This search looks through 10 crystals that contain indium for a formation energy of -0.46 eV/atom, within 0.06 eV/atom. I ran PBEsol calculations in the unnamed plane-wave code for one candidate after another. Known mean atomic mass of the candidates:

| candidate | structure | mean atomic mass (u) |
|---|---|---|
| In3Pd | P6_3/mmc | 113 |
| Li4InAg2Bi | R3m | 71 |
| InSe | rock salt | 97 |
| Y2InCu3O6 | C2/m | 48 |
| GaInBiSb | P3m1 | 129 |
| In2CoF4 | I4/mmm | 52 |
| In6SbAs4P | Cm | 95 |
| AlGaIn2Se6 | P-6m2 | 80 |
| In4B2As5P | P1 | 74 |
| Al3In2N5 | Immm | 38 |

To choose among the candidates, I rely on earlier results for crystals that contain indium, which show that those with a higher mean atomic mass mostly have a higher formation energy.

I started with In6SbAs4P and obtained -0.16 eV/atom. Since the value exceeds the target, I took AlGaIn2Se6, whose mean atomic mass is lower at 80 u. The result was -0.46 eV/atom. With this result inside the tolerance, I have found the crystal, after two runs.